**Finding a given density among crystals that contain germanium**

Calculations with PBEsol in the unnamed plane-wave code are used, one candidate at a time, to find which of 10 crystals that contain germanium reaches a density of 6.399 g/cm³, allowing 0.100 g/cm³. The candidates are listed below together with their known mean atomic mass.

```
candidate  structure  mean atomic mass (u)
TaSiGe2         R-3m                 88.57
VMoSiGe3          Cm                 65.48
Ti2Ni3Ge          C2                 57.41
MgCoGeO4        Imma                 31.41
Al2GeO4F2       Pnma                 25.40
GeSnC2         P-4m2                 53.84
LiPd2Ge      Heusler                 73.10
Pd2SiGe       Pmc2_1                 78.39
BaCo2Ge2      I4/mmm                 80.09
Hf2GeSnO8       Immm                 56.36
```

Among crystals that contain germanium, a higher mean atomic mass has generally gone together with a higher density in earlier results, which helps to decide which candidate to try. The first candidate is LiPd2Ge, with a calculated density of 9.047 g/cm³. To bring the result down, a crystal with a lower mean atomic mass is needed, and MgCoGeO4, with a mean atomic mass of 31.41 u, gives 5.076 g/cm³. To bring the result up, a crystal with a higher mean atomic mass is needed, and GeSnC2, with a mean atomic mass of 53.84 u, gives 6.461 g/cm³. With this the result falls inside the tolerance, which identifies the crystal that was looked for.